Finding a crystal with a given electron affinity among films that contain caesium

Here is our question. Which of 12 films that contain caesium has an electron affinity of 2.67 eV, within 0.10 eV? We calculate the electron affinity for one candidate at a time, using PBE0@PBE in GPAW 26.7.0. The crystal structures were relaxed before these calculations. This was done with another method, r2SCAN.

Before we start, let us look at what is known. Earlier calculations provide the band gap of each candidate. The table lists them.

| candidate | crystal structure | film | band gap (eV) |
|---|---|---|---|
| Cs3AlF6(110) | Fm-3m | 13.0 Å | 7.67 |
| Cs2TeCl6(111) | Fm-3m | 6.0 Å | 4.31 |
| CsCaBr3(10-10) | P6_3/mmc | 13.4 Å | 6.58 |
| CsBaI3(010) | Pnma | 5.2 Å | 5.75 |
| Cs2PtC2(11-20) | P-3m1 | 8.6 Å | 2.07 |
| CsCdBr3(10-10) | P6_3/mmc | 19.8 Å | 4.88 |
| Cs2PtF6(110) | Fm-3m | 9.5 Å | 5.38 |
| Cs2TeI6(111) | Fm-3m | 20.1 Å | 2.70 |
| Cs2SnBr6(111) | Fm-3m | 18.7 Å | 3.36 |
| CsCSN(100) | Pnma | 7.9 Å | 5.76 |
| Cs2O(11-20) | R-3m | 8.3 Å | 2.71 |
| CsClO4(001) | F-43m | 12.1 Å | 8.07 |

For films that contain caesium, a larger band gap mostly goes with a smaller electron affinity. Earlier results show this. It helps us pick the next candidate.

First we calculate Cs2SnBr6(111). The result is 4.14 eV.

The value lies above the target. The next candidate should have a larger band gap. CsBaI3(010) has 5.75 eV, and it gives 1.73 eV.

A straight line through the last two results puts the target at a band gap of about 4.82 eV. Of the remaining candidates, CsCdBr3(10-10) comes nearest (4.88 eV), and it gives 2.09 eV.

This result is too low. So we pick a crystal with a smaller band gap. We choose Cs2TeCl6(111), whose band gap is 4.31 eV. It gives 2.60 eV.

That is a match. The crystal meets the target of 2.67 eV, and the search ends after four runs.